# The share of Al replaced by In at which GaAlN2 (P3m1) has the wanted mean nearest-neighbour distance

Which share of Al replaced by In puts the mean nearest-neighbour distance of GaAlN2 (P3m1) at 1.9506 Å, within 0.0040 Å? Calculations with r2SCAN in the unnamed plane-wave code settle it. Runs are only available at 0, 33.3, 66.7 and 100 %.

At 100 % the result is 1.9942 Å. The value from the first run, at the edge of the available settings, is too high. That leaves one direction only, and 33.3 % gives 1.9295 Å. A linear estimate from the last two runs points to about 55 %, so I ran the nearest setting, 66.7 %: 1.9494 Å. That meets the target of 1.9506 Å within the tolerance, so no further runs are needed.